Calculations with LAK in VASP 6.6.1 are used to locate the biaxial strain in the (111) plane at which the volume per atom of MgO (rock salt) equals 9.973 Å³ to within 0.040 Å³. Runs are available only at 0, +1.5, +3 and +4.5 %.

The search starts at 0 %, where the value is 9.265 Å³. The result so far is too low. Since stretching a crystal usually gives it more volume, the next run uses +1.5 %, which gives 9.498 Å³. The last two results, joined by a straight line, point to about +4.6 %. We run the nearest available setting, +4.5 %, and obtain 9.969 Å³. This meets the target of 9.973 Å³ within the allowed deviation. No further runs are needed.